Gap between filled and empty levels of GeO2 (rutile) as a function of share of Ge replaced by Pb

For GeO2 (rutile), we look for the share of Ge replaced by Pb that brings the gap between filled and empty levels to 1.052 eV, to within 0.060 eV, using PBEsol calculations in the unnamed code. Runs can be done only at 0, 6.25, 12.5 and 25 %, and at no other settings.

Run one is at 12.5 % and comes out at 0.889 eV. The result falls short of the target. To see which way to go, a second run at 25 % follows, giving 0.432 eV. The last two runs, joined by a straight line, suggest about 8.0 %. At 6.25 %, the nearest setting on offer, the result is 1.202 eV. Between 6.25 % and 12.5 %, two adjacent settings, the result passes 1.052 eV, yet neither one lands within tolerance. The nearest is 6.25 %, giving 1.202 eV. A linear estimate places the crossing near 9.2 %.